To find the biaxial strain in the (0001) plane at which the in-plane stress of Pt3Pb2TeS (R3m) comes to 0.3 GPa (within 0.1 GPa), I did a series of PET-MAD-S 1.6 calculations with UPET. Keep in mind that the calculations can only be done at -1.5, -0.75, +0.75 and +1.5 %.

I started at -0.75 %, which gave -0.3 GPa. With the current value too low, and given that more stretching needs more tensile stress, the sensible next step was +0.75 %. It produced 0.3 GPa. Since that falls inside the tolerance, no further runs were needed. In total it took two runs.